Finding a set Young's modulus among crystals that contain iron

Search over 10 crystals that contain iron for a Young's modulus of 174.24 GPa, within 2.00 GPa. Method: MEAM. Program: LAMMPS. One candidate per run.

The volume per atom of each candidate is known from earlier calculations. The table lists them.

\begin{tabular}{lr}
\hline
candidate & volume per atom (Å³) \\
\hline
Mn2FeCo2Ni7 (Pm) & 11.27 \\
MnFeCo3Ni3 (P4mm) & 11.23 \\
Mn2Fe3Co3 (R-3m) & 11.65 \\
Fe2CoNi (Imm2) & 11.43 \\
MnFe2Ni9 (P-3m1) & 11.26 \\
Mn2FeCo (P4/mmm) & 11.68 \\
MnFe2Ni2 (P4/mmm) & 11.67 \\
Fe5Co2 (C2/m) & 11.54 \\
MnFeCo2 (P2/m) & 11.39 \\
MnFe2Ni3 (P4/mmm) & 11.56 \\
\hline
\end{tabular}

For crystals that contain iron, earlier results indicate that the Young's modulus is mostly lower where the volume per atom is larger. The search uses this to decide which candidate to try.

Starting with Fe5Co2 gives a Young's modulus of 214.54 GPa.

Above the target. A larger volume per atom is needed, so Mn2FeCo comes next, with 11.68 Å³. Its result is 147.56 GPa.

A straight line through the last two results puts the target at a volume per atom of about 11.62 Å³. Of the candidates left, Mn2Fe3Co3 comes nearest, with 11.65 Å³. It gives 180.37 GPa.

By a straight line through the two latest results, the target lies near a volume per atom of 11.66 Å³. MnFe2Ni2 is closest among the rest, at 11.67 Å³, and gives 160.11 GPa.

Status: no match. Expected volume per atom range: 11.65 Å³ to 11.67 Å³, from the results so far and the search rule. Untried candidates in this range: none. Closest result: Mn2Fe3Co3, with 180.37 GPa.